Goal: find the pressure at which the mean nearest-neighbour distance of TaS2 (R-3m) reaches 2.4596 Å, within 0.0010 Å. Calculations with rev-vdW-DF2 in VASP 6.6.1 answer this. Possible settings: 0, 2, 4 and 6 GPa only.

Run one is at 0 GPa and gives 2.4746 Å. Pressure usually brings the atoms closer together. With the current value too high, that points to 4 GPa, which gives 2.4593 Å. Target reached within the tolerance after two runs, so no further runs are needed.